## Finding a target volume per atom among crystals that contain cobalt

We look for a volume per atom of 20.96 Å³, within 0.20 Å³, among 10 crystals that contain cobalt. Each candidate is calculated separately. The method is SevenNet-l3i5, the program SevenNet 0.13.0.

The table gives the known mean atomic mass of each candidate.

| candidate | mean atomic mass (u) |
|---|---|
| TiCo4Mo (P-6m2) | 63.26 |
| LaCo2P2 (I4/mmm) | 63.74 |
| MnCoNi3Pd3 (Pmm2) | 76.15 |
| Cr6CoRuN2 (P4/mmm) | 50.00 |
| CoP (Pnma) | 44.95 |
| ZrNb2Co7Mo3 (R3m) | 75.19 |
| NbCo2NiSi2 (Pmn2_1) | 54.27 |
| Al2Co3Ni (Amm2) | 48.24 |
| TiV3Co3PdSi4 (Pm) | 49.69 |
| Al2Tl2CoAu (R-3m) | 119.77 |

Among crystals that contain cobalt, a higher mean atomic mass mostly goes with a larger volume per atom. Earlier results show this. It guides our choice.

1. We begin with LaCo2P2 and obtain 16.01 Å³.
2. This is too low. So we pick a crystal with a higher mean atomic mass: Al2Tl2CoAu, with 119.77 u. It gives 20.91 Å³.

It is within the tolerance, so the search ends with this crystal.